**Screening point defects in crystals that contain lutetium for a target defect formation energy**

Which of the 8 point defects in crystals that contain lutetium reaches a defect formation energy of 17.4 eV, within 0.7 eV? To answer this, r2SCAN calculations in VASP are run for one candidate at a time. Earlier calculations give the outward shift of the neighbours of each candidate, as listed below.

| candidate | crystal structure | defect | mean outward shift of neighbours (Å) |
|---|---|---|---|
| LuInAu2 | Heusler | In vacancy, cell of 31 atoms | -0.15 |
| LuNbO4 | P2/c | Nb vacancy, cell of 23 atoms | 0.18 |
| LuScTa2O8 | C2 | O vacancy (site 1 of 4), cell of 23 atoms | -0.02 |
| LuZnCuAs2 | P3m1 | Zn vacancy, cell of 29 atoms | -0.07 |
| RbLuO2 | R-3m | O vacancy, cell of 27 atoms | 0.05 |
| LuY2ScO6 | R3 | Sc-on-Y antisite (site 1 of 2), cell of 30 atoms | -0.12 |
| LuTaO4 | P2/c | Ta vacancy, cell of 23 atoms | 0.16 |
| LuIr | CsCl type | Lu vacancy, cell of 31 atoms | 0.04 |

In earlier results for point defects in crystals that contain lutetium, the defect formation energy is mostly higher where the outward shift of the neighbours is larger. This is used to choose the next candidate.

1. First in line is the O vacancy in RbLuO2, whose defect formation energy is 7.1 eV.
2. With the result too low, the Nb vacancy in LuNbO4 is chosen for its larger outward shift of the neighbours of 0.18 Å. It yields 17.4 eV.

With this result, the crystal sought has been found.